This search asks which biaxial strain in its plane gives PtSn2Se2S4 (single layer) an electron affinity of 4.862 eV, within 0.004 eV. The calculations are done with r2SCAN in the unnamed plane-wave code. Runs can be done at -1.6, -0.8, 0, +0.8 and +1.6 %, but not at any setting in between or beyond.

At +1.6 %, the first result is 4.880 eV. Starting at one end of the range gave a value above what we want. From here the search can only go one way, so we try 0 %. The result is 4.838 eV.

A straight line through the last two runs reaches the target at about +0.91 %. The nearest available setting is +0.8 %, which gives 4.860 eV. That falls close enough to 4.862 eV, and the search is done.